Calculations with PBE in VASP were run for Fe5Ni (Cmmm) to find the biaxial strain in the (001) plane giving an in-plane stress of -5.12 GPa, within 0.50 GPa. Runs could be carried out only at -1.5, -0.75, +0.75 and +1.5 %.

The first run, at -0.75 %, gave -2.50 GPa.

The result was too high, and it is known that more stretching needs more tensile stress. The search therefore moved to -1.5 %, which gave -5.20 GPa.

The value fell within the tolerance around the target of -5.12 GPa, which ended the search.